8 crystals of four elements are candidates. Target extinction coefficient at 193 nm: 1.2, within 0.1. Each is calculated in turn with rev-vdW-DF2 in VASP 6.6.1.

Band gap for each candidate, from earlier calculations:

| candidate | structure | band gap (eV) |
|---|---|---|
| TiSn3Se7S | Pm | 0.0 |
| Si2Sb2Te3S3 | P1 | 0.6 |
| Mg2ZnGe3O6 | Pm | 1.2 |
| SiSbTe2S | P1 | 0.5 |
| Si2Sb2TeS5 | P1 | 0.9 |
| Sc3SbTe4Se2 | Pm | 0.5 |
| Mg2ZnSn3O6 | Pm | 1.4 |
| Ga3SbTe4Se2 | Pm | 0.3 |

Earlier results for crystals of four elements show that those with a larger band gap mostly have a lower extinction coefficient at 193 nm. This guides the choice. First candidate: Sc3SbTe4Se2, extinction coefficient at 193 nm 1.7. To bring the result down, Mg2ZnGe3O6 was tried, having a larger band gap of 1.2 eV. It gives 1.4. This is too high, so a crystal with a larger band gap is taken next: Mg2ZnSn3O6, whose band gap is 1.4 eV. It gives 1.3. This is the crystal sought, found after three runs.